We need the strain along [11-20] under uniaxial stress that brings the volume per atom of CdCl2 (R-3m) to 25.42 Å³, within 0.01 Å³. Runs are made with PBE+D4 in CP2K. The run grid is fixed at 0, +0.8, +1.6 and +2.4 %. Points between these settings cannot be run.

Run 1 at +1.6 % gives 25.48 Å³. Current result: too high. From physics, stretching a crystal usually gives it more volume. So the search moves to 0 %. Result: 25.36 Å³. A straight line through the last two runs reaches the target at about +0.80 %. The nearest available setting is +0.8 %. It gives 25.42 Å³. That meets the target of 25.42 Å³ within the tolerance. No further runs are needed.